The aim is to find the strain along [001] under uniaxial stress at which the density of SiGeSn2O8 (Cmm2) reaches 6.30 g/cm³, to within 0.01 g/cm³. Calculations with PBEsol in VASP 6.6.1 are used for this. No settings other than -4.5, -3, -1.5 and 0 % are available for calculation.

The first run, at 0 %, gives 6.24 g/cm³. -3 % is chosen next because the value is too low and stretching a crystal usually lowers its density. It gives 6.30 g/cm³. This is within the tolerance, so the search ends.